## Finding the biaxial strain in the (001) plane at which Mg3Hf2O7 (Cmc2_1) reaches a chosen volume per atom

The aim here is to find the biaxial strain in the (001) plane at which the volume per atom of Mg3Hf2O7 (Cmc2_1) reaches 11.629 Å³, within 0.030 Å³. This is done with calculations using MACE-MPA-0 in MACE. It should be kept in mind that runs are possible only at 0, +1.5, +3 and +4.5 %.

A first run is made at +4.5 %, and it gives 12.236 Å³.

The current result is too high. From physics it is known that stretching a crystal usually gives it more volume. Following this, the next run used +3 % and gave 12.074 Å³.

From the last two runs, a straight line would reach the target near −1.1 %. Since the nearest available setting is 0 %, the next run uses it and gives 11.627 Å³.

The result is within the tolerance, so the search is complete after three runs.

For reference, the runs described so far are summarised below in the order in which they were done.

```
strain (%)  volume per atom (Å³)
4.5                       12.236
3                         12.074
0                         11.627
```